## Search for the biaxial strain in the (0001) plane that gives SrCa2As2 (P-3m1) a target mean nearest-neighbour distance

At which biaxial strain in the (0001) plane does SrCa2As2 (P-3m1) have a mean nearest-neighbour distance of 3.007 Å? A deviation of up to 0.004 Å is accepted. The search uses PBEsol calculations run in the unnamed plane-wave code. No runs can be made at settings other than -2.4, -1.2, 0, +1.2 and +2.4 %.

The first run is made at -2.4 %. It gives 2.924 Å.

The current value is too low. It is known that stretching a crystal usually moves its atoms apart. The next setting is chosen on that basis. The run uses 0 %. It gives 2.966 Å.

By a straight line through the last two points, the target lies near +2.3 %. +2.4 % is the nearest setting available. It yields 3.006 Å.

This matches the target of 3.007 Å closely enough. The search ends.